**Finding the pressure at which Zr (hcp) reaches a given density**

The target is a density of 6.666 g/cm³ for Zr (hcp), within 0.010 g/cm³, and the setting to find is the pressure. The runs used EAM in LAMMPS. Runs are possible only at 0, 1.5, 3 and 4.5 GPa.

Run one, at 0 GPa: 6.473 g/cm³. The value so far is too low. Since pressure raises the density, the next run was 3 GPa, which gave 6.661 g/cm³. That is within the tolerance of the target, so the search ends here.